Search for the volume per atom that brings the pressure of Lu (bcc) to −2.9 GPa, within 0.4 GPa. The values are calculated with BLYP in VASP. The set of possible settings is fixed. It consists of 26.601, 30.228, 31.437, 32.646 and 33.855 Å³.

The first run is at 31.437 Å³. It gives −1.4 GPa. Because a smaller volume means a higher pressure and the current value is too high, the next setting to try is 33.855 Å³. This yields −3.7 GPa. The last two runs define a straight line. It hits the target near 33.0 Å³. The run at 32.646 Å³, the nearest setting, gives −2.7 GPa. The target was −2.9 GPa. This result is within the tolerance, so the search ends.